Target: an electron affinity of 3.5 eV, give or take 0.1 eV. Candidates: 8 films that contain chlorine. Method: SCAN in VASP 6.6.1, one crystal per run. Before these calculations, the structures had been relaxed with PBEsol. The table lists the band gap of every candidate, taken from earlier calculations.

```
candidate        crystal structure                    film  band gap (eV)
Mg3H2Cl4(100)                    –  7 Å, Cl at the surface          5.049
Na2HCl(11-20)                    –  7 Å, Cl at the surface          3.909
Mg3H2I2Cl2(100)                  –   7 Å, I at the surface          2.867
Na4H2ICl(11-20)                  –   7 Å, I at the surface          3.882
RbGeCl3(100)                P2_1/m                  16.4 Å          4.089
Rb2PdCl6(111)                Fm-3m                  17.1 Å          1.590
NaCl(001)                rock salt                  11.2 Å          5.906
KTlCl2(10-10)                P-3m1                  15.0 Å          4.130
```

Earlier results on films that contain chlorine link the two properties. Where the band gap is larger, the electron affinity is mostly smaller, and this guides which candidate to try.

First candidate: Na4H2ICl(11-20). Its electron affinity comes out at 1.7 eV. Too low, so we go to a smaller band gap: Rb2PdCl6(111) (1.590 eV), which gives 5.4 eV. A straight line through the last two results puts the target at a band gap of about 2.767 eV. Of the candidates left, Mg3H2I2Cl2(100) comes nearest, at 2.867 eV, and gives 3.0 eV. After three runs, the search ends without a match. The rule behind the search, together with the results, puts the band gap of the wanted crystal between 1.590 eV and 2.867 eV, and no candidate we have not yet tried lies in that interval. The nearest result was for Mg3H2I2Cl2(100), with 3.0 eV.